Crystals that contain aluminium screened by formation energy

Question: which of the 12 crystals that contain aluminium has a formation energy of -1.90 eV/atom, within 0.03 eV/atom? The formation energy is calculated with PBEsol in VASP, one candidate at a time.

Volume per atom of the candidates, from earlier calculations:

| candidate | structure | volume per atom (Å³) |
|---|---|---|
| InAlSb2 | Pmc2_1 | 31.783 |
| Al3GaAs2N2 | Fmm2 | 15.831 |
| ZrAl6W | C2/m | 15.890 |
| ScAlIn2N4 | C2/m | 11.204 |
| Ti2TaNbAl8Ni4 | Fmm2 | 14.206 |
| Sc4AlN5 | R-3m | 10.618 |
| Al2Fe | I4/mmm | 12.469 |
| Al6Co2NiCuPt2 | Pmm2 | 12.697 |
| TiAlIr4 | F-43m | 15.621 |
| AlGaIn4Sb6 | P3m1 | 32.722 |
| AlGaIn2BSb5 | C2 | 28.510 |
| Al2Ga2InSb5 | Imm2 | 30.035 |

Among crystals that contain aluminium, a larger volume per atom has mostly gone with a higher formation energy in earlier results. The choice of candidate follows this trend.

1. First, ZrAl6W. Result: -0.31 eV/atom.
2. Too high, so a crystal with a smaller volume per atom is next: Sc4AlN5, with volume per atom 10.618 Å³. It gives -1.91 eV/atom.

The result matches the target -1.90 eV/atom, so this is the crystal looked for. The search stops after two runs.